Searching crystals that contain oxygen for a wanted band gap

Here we search 13 crystals that contain oxygen for a band gap of 2.3 eV. The tolerance is 0.2 eV. We calculate one candidate after the other with PBE+D3 in GPAW. We did not relax the structures with the same method. That step was done with PBEsol. For each candidate we already know the mean atomic mass. The table lists it.

```
candidate  structure  mean atomic mass (u)
Mg2ZnHgO4       P4mm                    47
LiInO           C2/m                    46
Al2O3           C2/m                    20
MgGa2O4       spinel                    33
LiBiO3           R-3                    53
Sn3PbO8         Cmmm                    58
MgZn5O6           R3                    37
SnO2          P3_221                    50
In2O3           Pbcn                    56
Ge3N2O3       Cmc2_1                    37
SiO2           P2_13                    20
Mg5CdO6           R3                    27
Bi2SeO2       I4/mmm                   106
```

Earlier results give us a rule of thumb for crystals that contain oxygen. When the mean atomic mass is higher, the band gap is mostly smaller. This guides which candidate we try.

First candidate: LiBiO3. Its band gap is 1.2 eV.

That is too low. So next we pick a crystal with a lower mean atomic mass: MgZn5O6, at 37 u. It gives 1.2 eV.

The result is too low. We move to a lower mean atomic mass and take Mg5CdO6 (27 u). It gives 2.4 eV.

It meets the target within the tolerance. We have found our crystal.